The basal-plane thermal expansion coefficient at 300 K of crystals that contain rhodium and the search for a target value

Using PET-OMAD-S in UPET, we calculate the basal-plane thermal expansion coefficient at 300 K of 9 crystals that contain rhodium one by one until a value of 14.4 ×10⁻⁶/K, within 0.3 ×10⁻⁶/K, is found. Earlier calculations provide the shear modulus of every candidate. These values are collected in the following table.

| candidate | structure | shear modulus (GPa) |
|---|---|---|
| RhRu | P-3m1 | 160.7 |
| NiRh3 | P-6m2 | 114.2 |
| RhTe | NiAs type | 36.7 |
| Al3Rh | P-6m2 | 40.8 |
| RhBi | NiAs type | 43.0 |
| NbRh | P4/mmm | 75.5 |
| LiRhO2 | R-3m | 48.1 |
| TaRh | P4/mmm | 81.0 |
| AlRh | NiAs type | 63.6 |

For crystals that contain rhodium, earlier results indicate that the basal-plane thermal expansion coefficient at 300 K is mostly smaller where the shear modulus is higher. The choice of candidates follows this trend.

Our first calculation is for AlRh, and the result is 11.8 ×10⁻⁶/K.

Too low. Following the rule of thumb, we move to a lower shear modulus and calculate RhTe (36.7 GPa), which gives 14.6 ×10⁻⁶/K.

The result agrees with the target within the tolerance, so the search ends with this crystal.